Using PBEsol in Quantum ESPRESSO, I calculate the density of 15 crystals of space group P4/mmm one by one until one comes to 9.078 g/cm³, within 0.200 g/cm³.

Below is the mean atomic mass of all candidates, known before the search.

```
candidate   mean atomic mass (u)
VPb2BiO6                   77.03
Ti2NbMoN4                  42.58
KLaNb2O6                   45.98
Ti2CN                      30.44
NaAu2N                    107.73
FeCo2Ni                    58.10
HfMoSi4                    64.46
YBi2IO4                    87.22
Ba2SrTi3O9                 43.32
CoPtW6                    169.63
Ba2NbFeO6                  51.94
Sc4AlGaN6                  30.05
CuScO2                     35.12
TiTaC2                     63.21
MgNbC2                     35.31
```

I choose the candidates using a trend from earlier results: among crystals of space group P4/mmm, the density is mostly higher where the mean atomic mass is higher.

1. My first calculation is for CoPtW6, which gives 18.962 g/cm³.
2. Too high. The next candidate should have a lower mean atomic mass, so I pick TiTaC2 (63.21 u), which gives 10.036 g/cm³.
3. I draw a straight line through the last two points and read off a mean atomic mass of about 51.79 u. Among those left, Ba2NbFeO6 (51.94 u) is nearest, and I get 6.559 g/cm³.
4. From a linear estimate through the last two results, I expect the target near a mean atomic mass of 60.10 u. The closest remaining candidate is FeCo2Ni, at 58.10 u. It yields 9.117 g/cm³.

That fits 9.078 g/cm³ within the tolerance, and the search ends after four runs.